Using PBEsol in VASP, we calculate the minimum direct gap of 14 crystals of three elements one at a time until one reaches 2.1 eV, within 0.1 eV.

As a starting point, the following table gives the formation energy of each candidate, taken from earlier calculations.

```
candidate,structure,formation energy (eV/atom)
TaNbO5,Cm,-2.83
LaAlO3,P-3m1,-2.79
MgHgTe2,R3m,-0.47
Ba2CdO3,Pnma,-2.17
Zn5CdO6,R3,-1.40
Mg5CdTe6,P31m,-0.75
Zr3SiO8,Pmmm,-3.00
Tl3AsO3,R3m,-0.85
CuScO2,P6_3/mmc,-2.44
Hf2GeN4,R3m,-1.14
CaAl2Te4,P-42m,-0.62
ScBN2,Pmn2_1,-1.34
KBiF6,P4_2/mcm,-2.21
Mg3CdO4,P3m1,-2.26
```

Earlier results for crystals of three elements show that those with a higher formation energy mostly have a smaller minimum direct gap. This trend guides the choice among the candidates.

We begin with TaNbO5, for which the calculation gives 2.8 eV. Since the value is too high, we move to a crystal with a higher formation energy, namely Ba2CdO3 at -2.17 eV/atom. Its result is 2.1 eV. Since this result falls within the tolerance, this is the crystal that was sought, found after two runs.